The aim is to find, among 12 crystals of space group Cm, one with an effective electron mass of 0.473 mₑ, within 0.020 mₑ. Candidates are calculated one after the other with r2SCAN in VASP. Each candidate has a minimum direct gap from earlier calculations. These are listed below.

| candidate | minimum direct gap (eV) |
|---|---|
| Cd5PbS6 | 1.99 |
| Ge3Sb2Te3S3 | 0.67 |
| YScGa4N6 | 3.14 |
| MgCd6Te6Se | 1.26 |
| Zn2CdTe2Se | 1.23 |
| Cd3Te2S | 0.71 |
| Zn2CdHg3Te6 | 0.42 |
| MgZnS2 | 3.44 |
| CaZrO3 | 3.62 |
| Al2In3As3P2 | 1.35 |
| AlIn3N4 | 0.75 |
| GaIn5As3P3 | 0.60 |

The search is guided by earlier results for crystals of space group Cm, in which a larger minimum direct gap mostly came with a larger effective electron mass.

The first candidate is Zn2CdHg3Te6. Its effective electron mass comes out as 0.042 mₑ. Too low. A crystal with a larger minimum direct gap is chosen, Cd5PbS6 (1.99 eV), and gives 0.313 mₑ. A straight line through the last two results puts the target at a minimum direct gap of about 2.92 eV. Of the remaining candidates, YScGa4N6 comes nearest (3.14 eV) and gives 0.476 mₑ. The crystal meets the criterion, so no further candidate is needed. Total: three runs.